Screening point defects in crystals that contain silicon for a target substitution energy

Question: which of 12 point defects in crystals that contain silicon has a substitution energy of 1.3 eV, within 0.2 eV? The substitution energy is calculated for one candidate at a time with PBEsol in the unnamed code. Known change in volume per atom per candidate, taken from previous calculations:

| candidate | crystal structure | defect | change in volume (%) |
|---|---|---|---|
| W4Si5Ge3 | Amm2 | As-doped, cell of 24 atoms | 0.2 |
| SiGeO4 | P2_1 | N-doped, cell of 24 atoms | 0.6 |
| Pd2Pt2Si3Ge | Pm | Al-doped, cell of 32 atoms | -0.4 |
| Si3N4 | P31c | Te-doped, cell of 28 atoms | 4.9 |
| ZrCo2Si2 | I4/mmm | Bi-doped, cell of 25 atoms | 2.6 |
| ZrTiSi2Ge2 | C2 | Al-doped, cell of 36 atoms | 0.5 |
| Zn2Si2As3P | C2 | Ge-doped, cell of 32 atoms | 1.0 |
| BeSiN2 | Pna2_1 | Ge-doped, cell of 32 atoms | 1.2 |
| Si3GeSn2N8 | Pm | In-doped, cell of 28 atoms | 0.0 |
| TaWSi4 | Cmmm | Ti-doped, cell of 36 atoms | -0.3 |
| Zr5Si3 | P6_3/mcm | Sn-doped, cell of 32 atoms | 1.5 |
| TiTaSi4 | F222 | Zr-doped, cell of 36 atoms | 1.3 |

The choice of candidate relies on earlier results for point defects in crystals that contain silicon, in which a larger change in volume per atom mostly came with a higher substitution energy. Run 1: Ge-doped BeSiN2. Result 2.5 eV. The result is too high. The next candidate is Al-doped ZrTiSi2Ge2, with a smaller change in volume per atom of 0.5 %. It gives 0.4 eV. Linear estimate from the last two results: change in volume per atom about 0.8 %. Closest remaining candidate Ge-doped Zn2Si2As3P (1.0 %) gives 1.4 eV. This crystal meets the target within tolerance, found after three runs. End of search.